To find which of 11 selenium vacancies has a defect formation energy of 1.763 eV within 0.070 eV, calculations with PBE+D3(BJ) in the unnamed code were carried out candidate by candidate. For each candidate, the maximum shift of a host atom is known from previous calculations and is shown in the table below.

```
candidate   crystal structure                                                                              defect  max. shift of a host atom (Å)
GaInSeS                  P3m1                                         Se vacancy (next to 3 Ga), cell of 31 atoms                          0.171
VWSeS3                   P3m1                                                        Se vacancy, cell of 23 atoms                          0.074
WMo3Se8                 P-6m2                                          Se vacancy (site 1 of 4), cell of 35 atoms                          0.088
TaMo3Se2S6               Imm2                                                        Se vacancy, cell of 23 atoms                          0.045
Ga2In2Se3S               P3m1  Se vacancy (site 2 of 3), +1% biaxial strain in the (0001) plane, cell of 31 atoms                          0.138
NbWSe2S2                 P3m1                                          Se vacancy (next to 3 W), cell of 23 atoms                          0.066
TaSnSe4                  P2/m                                Se vacancy (next to 1 Sn and 2 Ta), cell of 23 atoms                          0.494
WMo3Se3S5                  Cm                                          Se vacancy (site 2 of 3), cell of 23 atoms                          0.055
Hf3TeSe4S                P3m1                                          Se vacancy (site 2 of 4), cell of 35 atoms                          0.043
VSeS                    P-6m2                                          Se vacancy (site 2 of 2), cell of 35 atoms                          1.571
Nb2W2Se7S                P3m1                                          Se vacancy (site 4 of 7), cell of 47 atoms                          0.269
```

In the search, use was made of the tendency, seen in earlier results for selenium vacancies, of a larger maximum shift of a host atom to go mostly with a lower defect formation energy.

First, the Se vacancy in VSeS was calculated, yielding a defect formation energy of 1.572 eV.

This result is too low, so a candidate with a smaller maximum shift of a host atom was taken next: the Se vacancy in TaSnSe4, with a maximum shift of a host atom of 0.494 Å. It gave 1.758 eV.

The search was accordingly concluded, this crystal being the one that was looked for.